A lattice parameter a of 3.5723 Å, within 0.0020 Å, was sought for Zr3Hf2O10 (R-3m) by varying the pressure. All runs were performed with PBE in VASP. Runs are restricted to the settings 0, 2, 4, 6 and 8 GPa.

The search was begun at 2 GPa, where 3.5963 Å was obtained. Because pressure usually shortens the lattice parameters, a value that is too high indicates on which side the next setting should lie. Accordingly, 6 GPa was tried, with a result of 3.5779 Å. A straight line through the last two runs reaches the target at about 7.2 GPa. The nearest available setting, 8 GPa, gave 3.5691 Å. Between 6 GPa and 8 GPa, two neighbouring settings, the target of 3.5723 Å is passed, but neither result lies within the tolerance. The nearer one belongs to 8 GPa and amounts to 3.5691 Å. On a straight line between the two, the target would be reached at about 7.3 GPa.